Candidates from films with (100) faces that contain oxygen with a target ionisation energy

One candidate at a time, the ionisation energy of 13 films with (100) faces that contain oxygen is calculated with LDA in SIESTA until one comes to 2.93 eV, within 0.20 eV. Before these calculations, all structures were relaxed with r2SCAN.

Candidates and their band gap, from prior calculations:

| candidate | crystal structure | film | band gap (eV) |
|---|---|---|---|
| Sr2HfSnO6(100) | I4/m | 5.7 Å | 2.958 |
| HfNbO4(100) | P-42_1m | 9.6 Å | 0.444 |
| CaLi2SiO4(100) | I-42m | 7.6 Å | 3.547 |
| Ga2O3(100) | C2/m | 6.0 Å | 2.103 |
| Na3BiO4(100) | I-42m | 10.5 Å | 0.840 |
| KNa2AsO4(100) | I-42m | 5.7 Å | 3.326 |
| Ca4Bi2O(100) | I4/mmm | 9.4 Å | 0.465 |
| TaAlO4(100) | C2/m | 5.8 Å | 4.132 |
| Ba2Sr2P2O(100) | I4/mmm | 4.8 Å | 1.450 |
| NaSbO3(100) | Pnma | 11.0 Å | 0.814 |
| Sr2Ca2BiSbO(100) | I4mm | 4.8 Å | 1.071 |
| SiO2(100) | rutile | 8.4 Å | 4.656 |
| ZrO2(100) | C2/m | 12.6 Å | 4.142 |

For films with (100) faces that contain oxygen, previous results link a larger band gap to a higher ionisation energy in most cases, which informs the next choice. The search starts with TaAlO4(100), which gives 7.88 eV. Since the value is above the target, a candidate with a smaller band gap follows: Ca4Bi2O(100), at 0.465 eV. Result: 2.84 eV. This is the crystal sought, and the search ends.